This memo sets out a search among 10 crystals that contain indium for a band gap of 0.610 eV within 0.030 eV, calculating one candidate at a time with revPBE+D3(BJ) in VASP. Before these calculations, all structures had been relaxed using PBE+D3(BJ). For guidance, the mean atomic mass of each candidate, already known, is tabulated below.

| candidate | structure | mean atomic mass (u) |
|---|---|---|
| Ga2In2Se3S | P3m1 | 79.8 |
| Al3GaIn4Se6S2 | P3m1 | 71.7 |
| GaIn3Se2S2 | P3m1 | 79.5 |
| AlGa3In4Se6S2 | P3m1 | 77.1 |
| AlGa2InS6 | Cm | 47.4 |
| GaIn3S4 | P3m1 | 67.8 |
| GaIn3Te4 | P3m1 | 115.6 |
| Al2In2Se3S | P3m1 | 69.1 |
| AlGaIn2Se3S | P3m1 | 74.4 |
| GaIn3Se4 | P3m1 | 91.3 |

For crystals that contain indium, previous results indicate that the band gap is mostly smaller where the mean atomic mass is higher. The choice of the next candidate follows this trend.

The first calculation, for GaIn3S4, yields 0.946 eV.

The value exceeds the target. We therefore moved to Ga2In2Se3S, whose mean atomic mass is higher at 79.8 u, and obtained 0.521 eV.

The straight line through the two latest results meets the target at a mean atomic mass of about 77.3 u. Among the remaining crystals AlGa3In4Se6S2, with 77.1 u, is closest, and its result is 0.628 eV.

AlGa3In4Se6S2 gives 0.628 eV, which satisfies the target. In total, three runs were needed.